Searching crystals of space group R3 that contain sulfur for a target formation energy

The formation energy should be −0.31 eV/atom, within 0.03 eV/atom. Candidates: 10 crystals of space group R3 that contain sulfur, calculated in turn with PBEsol in VASP. The mean atomic mass is already known for every candidate:

```json
[
  {"candidate": "AlGa2InS6", "mean atomic mass (u)": 47.36},
  {"candidate": "Pt3Te4S2", "mean atomic mass (u)": 128.86},
  {"candidate": "SnAsPS6", "mean atomic mass (u)": 46.33},
  {"candidate": "Cd6TeSeS4", "mean atomic mass (u)": 84.11},
  {"candidate": "SnSbPS6", "mean atomic mass (u)": 51.53},
  {"candidate": "Sn3TeSe3S2", "mean atomic mass (u)": 87.20},
  {"candidate": "MgZn5S6", "mean atomic mass (u)": 45.30},
  {"candidate": "Fe3SO6", "mean atomic mass (u)": 29.56},
  {"candidate": "Li2Nb2S3O3", "mean atomic mass (u)": 34.39},
  {"candidate": "SnBiPS6", "mean atomic mass (u)": 61.22}
]
```

Earlier results for crystals of space group R3 that contain sulfur show that those with a higher mean atomic mass mostly have a higher formation energy. This guides the choice of the next candidate.

Cd6TeSeS4 is calculated first and gives −0.55 eV/atom.

To bring the value up, Sn3TeSe3S2 is chosen for its higher mean atomic mass (87.20 u). Result: −0.32 eV/atom.

The result is close enough to −0.31 eV/atom, and the search ends with this crystal.